# The biaxial strain in the (0001) plane needed for a target mean nearest-neighbour distance in WMoS4 (P-6m2)

For WMoS4 (P-6m2) we search for the biaxial strain in the (0001) plane that gives a mean nearest-neighbour distance of 2.4396 Å within 0.0008 Å. Each run is an optB88-vdW calculation in SIESTA. The setup allows runs at 0, +0.75, +1.5 and +2.25 % and at nothing in between.

Our first setting is +1.5 %. It gives 2.4453 Å. The current result is too high. It helps to recall that stretching a crystal usually moves its atoms apart. Following that, we moved to +0.75 %, with a result of 2.4397 Å. This is close enough to the target of 2.4396 Å, and the search stops after two runs.